For AlGaInP3 (Imm2), the biaxial strain in the (001) plane is sought at which the minimum direct gap equals 2.774 eV to within 0.010 eV. The runs were made in GPAW 26.7.0 with PBE0@PBE. Prior to these calculations, all structures were relaxed with PBE. For this question, results can be obtained at -2, -1, 0, +1 and +2 % only.

A first run was made at +2 %, giving 2.598 eV.

The first run used an extreme setting and gave too low a value. The search can therefore proceed in one direction only, and 0 % is selected next. The result is 2.777 eV.

The value is accepted, since it falls within the tolerance of the target. The search ends after two runs.

Interpolation between the runs places the exact value of 2.774 eV at about +0.03 %.